### Finding the biaxial strain in the (001) plane that gives Ca2Sn3Pb3 (P-4m2) a chosen volume per atom

Suppose we need the volume per atom of Ca2Sn3Pb3 (P-4m2) to be 27.205 Å³, to within 0.030 Å³. At which biaxial strain in the (001) plane does that happen? Calculations with PET-OMAD-S in UPET can tell us. For this question, the allowed settings are -1.5, -0.75, 0, +0.75 and +1.5 %. A run at any other setting is not possible.

As a first run, we take 0 %. This gives 27.324 Å³.

So far the value is too high. Since stretching a crystal usually gives it more volume, the next setting should lie on the side this points to, so we try -0.75 %. It gives 27.192 Å³.

This result is close enough to the target of 27.205 Å³, and the search stops here after two runs.

To hit 27.205 Å³ exactly, interpolation between the runs points to a setting of about -0.676 %.